The task is to find the share of Br replaced by Cl that brings the refractive index of LiBr (rock salt) to 1.82, within 0.01. Each run is a calculation with PBEsol in VASP. Only the settings 0, 25, 50, 75 and 100 % are available for the calculations.

The first run is at 75 %. It gives 1.79.

The result is below the target. To learn which way the value moves, we run at 50 %. This gives 1.82. This lies within the tolerance, so we are done.